In this section I look for the biaxial strain in the plane normal to [001] that brings the volume per atom of CaSi2 (P-3m1) to 20.67 Å³, within 0.07 Å³, with calculations done in the unnamed plane-wave code at the r2SCAN level. Only the settings -3.21, -1.21, 0 and +2.55 % were available for the runs.

Starting at 0 %, the calculation returns 21.43 Å³. It is known that stretching a crystal usually gives it more volume. As the current value was too high, this pointed towards -3.21 %, and that run returned 20.64 Å³. Since this result lies within the tolerance, the search was complete after two runs.